Our task is to locate the share of Zn replaced by Co that brings the gap between filled and empty levels of ZnS (zinc blende) to 1.012 eV, within 0.090 eV, by means of PBEsol calculations in GPAW. Runs may be carried out at 0, 6.25, 12.5 and 25 %, and at no other settings.

The first run, at 25 %, gives 0.184 eV. The first run was placed at one end of the range of settings, and its result came out too low. Only settings on one side are left to try, so the search moves to 12.5 %, which gives 0.492 eV.

Since the last step moved toward the target without reaching it, we continue to 6.25 %, where the result is 0.967 eV. The result therefore meets the target within the tolerance. In total, three runs were needed.